One candidate at a time, r2SCAN runs in GPAW look for a crystal among 10 crystals of space group I4/m that contain nitrogen with a density of states near the Fermi level of 0.32 states/eV per atom, within 0.01 states/eV per atom.

Already known for all candidates is the mean atomic mass:

| candidate | mean atomic mass (u) |
|---|---|
| Y4HfN5 | 60 |
| Ti5CN4 | 31 |
| Ti4CrN5 | 31 |
| ZrTi4N5 | 35 |
| Hf4CrN5 | 84 |
| HfV4N5 | 45 |
| Zr4HfN5 | 61 |
| Zr5CN4 | 52 |
| Hf5CN4 | 96 |
| Ti4NbN5 | 35 |

Earlier results for crystals of space group I4/m that contain nitrogen show that a higher mean atomic mass mostly goes with a lower density of states near the Fermi level, which guides the choice.

The first candidate, Zr4HfN5, gives 0.34 states/eV per atom. The result is too high. Next comes Hf4CrN5, whose mean atomic mass is higher (84 u). It gives 0.32 states/eV per atom. The result meets the target of 0.32 states/eV per atom, which ends the search with this crystal.